### Comparing crystals of space group P-3m1 against a target maximum atomic spin moment

Calculations with WC, run in FLEUR MaX-R8.1, are made one candidate at a time to find which of 13 crystals of space group P-3m1 reaches a maximum atomic spin moment of 1.7 μB, within 0.1 μB. All geometries had been relaxed with PBE prior to the calculations reported here. Earlier calculations give the density of states near the Fermi level for every candidate, as shown in the table.

| candidate | DOS within 0.2 eV of the Fermi level (states/eV per atom) |
|---|---|
| TaRu3N4 | 0.83 |
| CrFeAs2 | 0.65 |
| Fe2Ni | 1.26 |
| FeNi5 | 1.39 |
| Al3Co2Ni | 0.55 |
| Co5Cu | 1.06 |
| CoCu2 | 0.79 |
| FeCo5 | 1.11 |
| Cr2CN | 0.89 |
| ScNiAu2O4 | 0.31 |
| Fe2Ni3 | 1.17 |
| FePt5 | 1.26 |
| FeNi3Si2 | 0.58 |

For crystals of space group P-3m1, earlier results suggest that the density of states near the Fermi level and the maximum atomic spin moment tend to rise together. Candidates with a higher density of states near the Fermi level are therefore expected to have a larger maximum atomic spin moment.

1. The first candidate is TaRu3N4, and its maximum atomic spin moment comes out as 0.0 μB.
2. Too low. A higher density of states near the Fermi level should help, so FeNi5 (1.39 states/eV per atom) comes next and yields 2.5 μB.
3. Next comes Fe2Ni3, whose density of states near the Fermi level of 1.17 states/eV per atom is closest to the linear estimate of 1.21 states/eV per atom. Its result is 2.5 μB.
4. The result lies above the target. The next candidate therefore has a lower density of states near the Fermi level: Cr2CN, at 0.89 states/eV per atom, which gives 0.9 μB.
5. A linear estimate based on the last two results points to a density of states near the Fermi level of about 1.03 states/eV per atom, and Co5Cu, the nearest remaining candidate at 1.06 states/eV per atom, yields 1.7 μB.

With this result, the search has found its crystal after five runs.